We run Quantum ESPRESSO 7.5 with PBE at several values of the biaxial strain in the (0001) plane until the in-plane stress of BaSrPt10 (P6/mmm) lies within 0.500 GPa of 4.111 GPa. Runs are possible only at -2, -1, +1 and +2 %, and the search therefore stays within this set.

We start at −1 % and obtain −2.421 GPa.

So far the value is too low. We know that more stretching needs more tensile stress. The next run therefore uses +1 % and returns 2.096 GPa.

A straight line through the two latest runs points to about +1.9 %. The closest available setting, +2 %, returns 3.850 GPa.

The value falls within the tolerance. We stop the search.